# Tuning the band gap of TaNbO5 (Pm) through the pressure

To find out at which pressure the band gap of TaNbO5 (Pm) equals 3.189 eV to within 0.040 eV, a series of LAK calculations was run in VASP 6.6.1. The geometries were not relaxed as part of these calculations, but had been relaxed beforehand with LDA. Only the settings 0, 4, 8 and 12 GPa were available for the runs.

A first run was made at 0 GPa and gave 2.513 eV.
A value below the target was obtained in the first run, which used a setting at one end of the range. The search is therefore continued on the one remaining side, with 8 GPa. The result is 3.209 eV.
As this falls within the allowed deviation from 3.189 eV, the search stopped here, having taken two runs in total.
From interpolation between the runs, the setting that gives exactly 3.189 eV is about 7.77 GPa.